**Which of the crystals of three elements has the wanted mean nearest-neighbour distance**

The task is to find a crystal with a mean nearest-neighbour distance of 2.97 Å, within 0.04 Å, among 14 crystals of three elements. Calculations run one by one with r2SCAN+D3(BJ) in VASP. Each candidate's mean atomic mass is known in advance:

\begin{tabular}{lr}
\hline
candidate & mean atomic mass (u) \\
\hline
Al3InSe4 (Cm) & 64.0 \\
Ta3ReS8 (P-6m2) & 82.1 \\
TiPtS4 (P2/m) & 61.9 \\
NbAlF8 (Amm2) & 27.2 \\
GaInS2 (P6\_3mc) & 62.2 \\
LiAuSb (P4/nmm) & 108.6 \\
HfSn2S6 (P-3m1) & 67.6 \\
PTeI (P3m1) & 95.2 \\
Zr3Se2S4 (P-1) & 62.2 \\
ZnAl2O4 (spinel) & 26.2 \\
TaPtTe5 (Cmcm) & 144.9 \\
ZrSnS4 (P2/m) & 56.4 \\
W4Te5Se3 (Pm) & 134.2 \\
Bi3SbTe6 (Pm) & 151.4 \\
\hline
\end{tabular}

Among crystals of three elements, a higher mean atomic mass mostly goes with a larger mean nearest-neighbour distance. This is known from earlier results. The search uses it to pick candidates.

Bi3SbTe6 is calculated first. It gives 3.06 Å.

Too high. So the next pick has a lower mean atomic mass. W4Te5Se3, with 134.2 u, gives 2.65 Å.

The two latest results on a straight line point to a mean atomic mass near 147.6 u. Of the remaining crystals, TaPtTe5 is closest, with 144.9 u. It gives 2.72 Å.

End of search. The mean atomic mass of the wanted crystal should be between 144.9 u and 151.4 u. That estimate rests on the results and on the search rule. No untried candidate falls in this range. The closest result came from Bi3SbTe6: 3.06 Å. Total: three runs.